**Searching crystals that contain molybdenum for a target formation energy**

Among 10 crystals that contain molybdenum, I look for a formation energy of -0.736 eV/atom within 0.030 eV/atom. Each candidate is calculated in turn with optB86b-vdW in VASP. Each candidate's mean atomic mass is known in advance, as listed in the following table.

```json
[
  {"candidate": "TaNbMo2", "structure": "P2/m", "mean atomic mass (u)": 116},
  {"candidate": "W3Mo2C5", "structure": "P-6m2", "mean atomic mass (u)": 80},
  {"candidate": "HfTi2MoC4", "structure": "P2/m", "mean atomic mass (u)": 52},
  {"candidate": "TaWMo2", "structure": "P2/m", "mean atomic mass (u)": 139},
  {"candidate": "Pt2Mo", "structure": "I4/mmm", "mean atomic mass (u)": 162},
  {"candidate": "TaWMoN3", "structure": "P3m1", "mean atomic mass (u)": 84},
  {"candidate": "W3Mo2", "structure": "R-3m", "mean atomic mass (u)": 149},
  {"candidate": "Ti3MoSi8", "structure": "C222", "mean atomic mass (u)": 39},
  {"candidate": "PtMoGe", "structure": "I4mm", "mean atomic mass (u)": 121},
  {"candidate": "Pt3Mo", "structure": "I4/mmm", "mean atomic mass (u)": 170}
]
```

In earlier results for crystals that contain molybdenum, candidates with a higher mean atomic mass mostly showed a higher formation energy. I choose the next candidate accordingly.

1. Pt3Mo is calculated first and gives -0.285 eV/atom.
2. Too high. A crystal with a lower mean atomic mass comes next, namely TaWMoN3 at 84 u, which gives -0.715 eV/atom.

This crystal is the one sought, as its value is close enough to -0.736 eV/atom to meet the tolerance.